# Finding a crystal with a set elastic constant C44 among crystals that contain sodium

To find which of 8 crystals that contain sodium reaches an elastic constant C44 of 8.0 GPa within 1.0 GPa, we ran SevenNet-l3i5 calculations in SevenNet, one candidate at a time. Values of mean nearest-neighbour distance for all candidates were available from earlier calculations:

| candidate | structure | mean nearest-neighbour distance (Å) |
|---|---|---|
| Na2NbZnO4 | P-6m2 | 2.051 |
| Na3Ta2NbO9 | P-3m1 | 2.157 |
| NaLi2F3 | I4/mmm | 2.031 |
| Na3NbS4 | P-43m | 2.501 |
| NaLi2Sb | Heusler | 2.963 |
| NaLaIrO4 | I4mm | 2.091 |
| NaLiS2 | P6_3/mmc | 2.495 |
| Na3Ga2Tl3N6 | P-6 | 2.072 |

Among crystals that contain sodium, a larger mean nearest-neighbour distance had mostly gone with a lower elastic constant C44 in earlier results, and we chose candidates accordingly.

We started with Na3Ga2Tl3N6, which gave 22.9 GPa. The value was above the target. We moved to a larger mean nearest-neighbour distance and took Na3Ta2NbO9 (2.157 Å), which gave 138.2 GPa. The result for Na3Ta2NbO9 moved away from the target, against the rule of thumb, so the mean nearest-neighbour distance was not all that counted. The search went on. Since the result was too high, we chose Na3NbS4, with a larger mean nearest-neighbour distance (2.501 Å). Its result was 0.5 GPa. The last two results, on a straight line, pointed to a mean nearest-neighbour distance of about 2.482 Å. Among those left, NaLiS2 (2.495 Å) was nearest. Its result was 7.8 GPa. This crystal met 8.0 GPa, which ended the search after four runs.